Search over 11 crystals that contain lead for a maximum zone-centre phonon frequency without LO shift of 253.59 cm⁻¹, within 20.00 cm⁻¹. One PBE calculation per candidate, run in SIESTA. The candidates and their mean nearest-neighbour distances, as found in earlier calculations, are as follows.

| candidate | structure | mean nearest-neighbour distance (Å) |
|---|---|---|
| Li6ScPb | R-3m | 2.8308 |
| PbF2 | fluorite | 2.6074 |
| Sr2HfPbO6 | P4/mmm | 2.2621 |
| ZnPbTeSe | P3m1 | 2.7128 |
| SiPbO3 | cubic perovskite | 2.0370 |
| GePb2C | P-4m2 | 2.5218 |
| SrSi2PbO6 | P4/mmm | 2.0158 |
| SrPbO2 | P4/mmm | 2.6110 |
| GePbSe4 | Cmmm | 2.6471 |
| GeSnPb2 | P3m1 | 2.8279 |
| Ca3PbO | Pm-3m | 2.6407 |

Earlier results for crystals that contain lead show that those with a larger mean nearest-neighbour distance mostly have a lower maximum zone-centre phonon frequency without LO shift. This guides the choice of the next candidate. First candidate: SiPbO3, maximum zone-centre phonon frequency without LO shift 523.36 cm⁻¹. The result is too high. Moving to a larger mean nearest-neighbour distance, GePb2C at 2.5218 Å gives 404.03 cm⁻¹. To bring the value down, ZnPbTeSe is chosen for its larger mean nearest-neighbour distance (2.7128 Å). Result: 210.27 cm⁻¹. From the last two results on a straight line, the target lies at about 2.6701 Å in mean nearest-neighbour distance. The run on GePbSe4 (2.6471 Å) gives 179.16 cm⁻¹. The result for GePbSe4 moved away from the target, against the rule of thumb. Mean nearest-neighbour distance is not all that counts. The search continues. To bring the value up, PbF2 is chosen for its smaller mean nearest-neighbour distance (2.6074 Å). Result: 263.76 cm⁻¹. This crystal is the one that was looked for, and the search ends.